Looking through crystals of space group P3m1 for the right minimum direct gap

Here the task was to find, among 11 crystals of space group P3m1, a crystal with a minimum direct gap of 1.96 eV (tolerance 0.06 eV). We worked through them one by one with PBEsol calculations in FLEUR. We did not relax the structures in these runs. That had been done beforehand with PBE. For every candidate the mean atomic mass was on hand from the start, listed in the table below.

```
candidate  mean atomic mass (u)
MgBe3O4                      14
Si5Ge                        36
ScInN2                       47
LiAlO2                       16
K2Sn2SbP                     78
Zn2CdSe3                     80
Na3Li3Sb2                    42
Zn2CdHgS4                    72
Na3Li3As2                    30
Na3Li3P2                     19
Si3PbC4                      42
```

Earlier work on crystals of space group P3m1 had shown that a higher mean atomic mass mostly meant a smaller minimum direct gap, so we chose accordingly.

We picked Na3Li3As2 to start with, and it came out at 0.62 eV. It was too low, so we went for a crystal with a lower mean atomic mass. That was MgBe3O4, at 14 u, and it came out at 4.57 eV. Going by a straight line through the two latest results, we wanted a mean atomic mass near 25 u. That pointed to Na3Li3P2, with 19 u, which gave 1.04 eV. We drew a straight line through the last two points, which hit the target at a mean atomic mass of about 18 u. The closest remaining candidate was LiAlO2 (16 u), and it came out at 1.95 eV. That matched 1.96 eV, which made this the crystal we had been after.